Aim: to find which of 11 crystals with the antifluorite structure has an elastic constant C44 of 5.58 GPa, within 1.00 GPa. The elastic constant C44 is calculated with PET-OMAD-S in UPET, one candidate at a time. For each candidate, the mean nearest-neighbour distance is already available from previous calculations, as follows.

| candidate | mean nearest-neighbour distance (Å) |
|---|---|
| K2Pt | 3.2390 |
| Al2Pt | 2.5527 |
| In2Pt | 2.7602 |
| K2S | 3.1759 |
| Ga2Pd | 2.5548 |
| Li2S | 2.4474 |
| Li2Se | 2.5753 |
| Rb2S | 3.3225 |
| Ca2Ge | 3.0796 |
| Ag2Pt | 2.6707 |
| Na2Se | 2.9370 |

Earlier results for crystals with the antifluorite structure show that those with a larger mean nearest-neighbour distance mostly have a lower elastic constant C44. This guides the choice of candidates.

Na2Se is calculated first, giving an elastic constant C44 of 13.62 GPa.

This is too high, so a crystal with a larger mean nearest-neighbour distance is taken next: Ca2Ge, with 3.0796 Å. It gives 14.46 GPa.

The outcome for Ca2Ge runs counter to the expected tendency. Clearly more than the mean nearest-neighbour distance matters here. The search is continued. Since the value lies above the target, K2Pt is chosen for its larger mean nearest-neighbour distance of 3.2390 Å. Its result is 12.50 GPa.

Too high. Moving to a larger mean nearest-neighbour distance, the search takes Rb2S, whose mean nearest-neighbour distance is 3.3225 Å, and obtains 6.25 GPa.

That identifies the crystal in question, and the search stops here.